# Minimum direct gap of AlAs (wurtzite) versus thickness of a film with (10-10) faces: search for a target value

For AlAs (wurtzite), the thickness of a film with (10-10) faces giving a minimum direct gap of 1.695 eV (within 0.010 eV) is determined by PBE+D3(BJ) calculations in VASP. Structural relaxation preceded these calculations and was done with PBE. Calculations are available only at 3.5, 7, 10.5 and 14 Å.

We start at 14 Å and obtain 1.603 eV. With the value of the first run too low at the extreme setting, the search can proceed in one direction only. It continues with 10.5 Å, giving 1.662 eV. Continuing in the same direction, a run at 7 Å gives 1.696 eV. The result meets the target of 1.695 eV within tolerance, so the search stops here, after three runs.

All runs so far, in chronological order:

```
thickness (Å)  minimum direct gap (eV)
14                               1.603
10.5                             1.662
7                                1.696
```